Problem: find the strain along [111] under uniaxial stress at which the mean nearest-neighbour distance of Li2InPd (F-43m) reaches 2.722 Å within 0.001 Å. The mean nearest-neighbour distance is calculated with PBEsol in VASP. Runs can be performed at 0, +0.75, +1.5 and +2.25 %, and at no other setting.

A first calculation at 0 % returns 2.732 Å. An extreme setting was used first and gave a value above the target. The search is thus confined to the settings on the opposite side, of which +1.5 % is taken next. It yields 2.725 Å. From the last two runs a linear estimate gives about +2.14 %, so the next run is at +2.25 %, the nearest setting to it. It returns 2.722 Å. With this result the target of 2.722 Å is reached within the tolerance, and the search stops.